## Finding a crystal with a chosen substitution energy among point defects in crystals that contain vanadium

Using the unnamed code with HSE06, we calculate the substitution energy of one candidate at a time until one of the 13 point defects in crystals that contain vanadium comes within 0.20 eV of 1.85 eV. Earlier calculations provide the distance to the site's neighbours for all candidates, listed here.

```
candidate  crystal structure                      defect  mean distance to neighbours (Å)
TaV2             cubic Laves  Sc-doped, cell of 24 atoms                            3.071
V3Pd                   Pm-3n  Nb-doped, cell of 32 atoms                            2.818
VMo4Si2Ge             I4/mcm  Al-doped, cell of 32 atoms                            2.610
V3Ni                   Pm-3n  Nb-doped, cell of 32 atoms                            2.734
V3Pt                   Pm-3n   W-doped, cell of 32 atoms                            2.794
VIr3              Cu3Au type   W-doped, cell of 32 atoms                            2.697
V5S4                    I4/m   I-doped, cell of 27 atoms                            2.651
CaV2O6                  C2/m  Se-doped, cell of 54 atoms                            2.173
CaV2O5                  Pmmn   N-doped, cell of 32 atoms                            1.568
BiVO4               I4_1/amd   P-doped, cell of 36 atoms                            2.242
V2O3                    R-3c  Sn-doped, cell of 40 atoms                            2.059
Sr3V2O8                 R-3m   P-doped, cell of 52 atoms                            2.228
VPt3              Cu3Au type  Ag-doped, cell of 32 atoms                            2.780
```

Earlier results for point defects in crystals that contain vanadium suggest a trend: a larger distance to the site's neighbours usually comes with a lower substitution energy. The choice of candidates follows this trend. The first candidate is I-doped V5S4, and its substitution energy comes out as 3.49 eV. Too high. We therefore choose Sc-doped TaV2, with a larger distance to the site's neighbours of 3.071 Å, and obtain 1.94 eV. So this crystal fits the target within the tolerance, and we stop here.